**Sr2TiRuO6 (P4/mbm): finding the biaxial strain in the (001) plane that gives the wanted in-plane stress**

At which biaxial strain in the (001) plane does the in-plane stress of Sr2TiRuO6 (P4/mbm) come to -4.872 GPa, within 0.700 GPa? We run PBE calculations in VASP to find out. At present the workflow accepts just the settings -2, -1, +1 and +2 %.

We begin with a run at -1 %, which gives -2.741 GPa. The last run leaves the value too high. It is known that more stretching needs more tensile stress. Accordingly, the next run takes -2 %, giving -6.021 GPa. Neither -2 % nor -1 % reaches the tolerance, although -4.872 GPa lies between their results. The search therefore stops with -2 % as the nearest setting, giving -6.021 GPa, and estimates by a straight line that the target falls at about -1.6 %.